At which pressure does YTaO4 (P-4m2) reach a density of 8.48 g/cm³, within 0.02 g/cm³? We settle this with PET-OMAD-S calculations done in UPET 0.3.1. We can run the calculation at 0, 2.5, 5, 7.5 and 10 GPa, but not at settings between these values.

At 0 GPa, the starting point, the result is 8.26 g/cm³. Our current value was too low. Physics helps here: pressure raises the density. That fixes the side of the next setting, 2.5 GPa, and the run there gave 8.37 g/cm³. A straight line through the last two runs reaches the target at about 5.0 GPa. The nearest setting available is 5 GPa, and it gives 8.48 g/cm³. This result is inside the tolerance, so the search is complete.